The question is which biaxial strain in the (010) plane gives TiW (Cmmm) a volume per atom of 16.65 Å³, within 0.02 Å³. It was answered by calculations with PBE in the unnamed plane-wave code. Calculations are available only at the following settings: 0, +1, +2 and +3 %.

The search begins at +1 %, which gives 16.34 Å³. The value so far is too low. Since stretching a crystal usually gives it more volume, the next setting to try is +2 %, which gives 16.50 Å³.

From the last two runs, a linear estimate places the target at about +2.9 %. At +3 %, the closest available setting, the result is 16.66 Å³. That is close enough to the target of 16.65 Å³, and the search ends.